On the strain along [0001] under uniaxial stress required for a target mean nearest-neighbour distance in MnS (NiAs type)

The question addressed here is at which strain along [0001] under uniaxial stress the mean nearest-neighbour distance of MnS (NiAs type) equals 2.511 Å to within 0.001 Å. Calculations with PBE in VASP are used to answer it. The available runs are restricted to the settings -3.6, -2.4, -1.2 and 0 %.

The first run, at 0 %, gives 2.527 Å. As the current value is too high and stretching a crystal usually moves its atoms apart, the search moves to −1.2 %. The result there is 2.521 Å. From the last two runs, a linear estimate puts the target at approximately −3.2 %. The next run is therefore at −3.6 %, the nearest setting available, and gives 2.510 Å. The value is within the tolerance of the target, so the search stops here, after three runs in total.